We look for the pressure at which Hf3Mo3C2N4 (P-3m1) has a volume per atom of 10.68 Å³. A deviation of up to 0.04 Å³ is accepted. Each run is an r2SCAN calculation with the unnamed code. Runs can be done at 0, 5, 10 and 20 GPa and nowhere else. Any answer has to come from one of these settings.

At 0 GPa, the first calculation gives 11.40 Å³. The last result is too high. The relevant physics is that pressure lowers the volume per atom. 10 GPa lies on the side this suggests. Its result is 11.02 Å³. A straight line through the last two points hits the target near 18.9 GPa. Running at 20 GPa, the closest setting, gives 10.69 Å³. This matches 10.68 Å³ within the tolerance. No further runs are needed.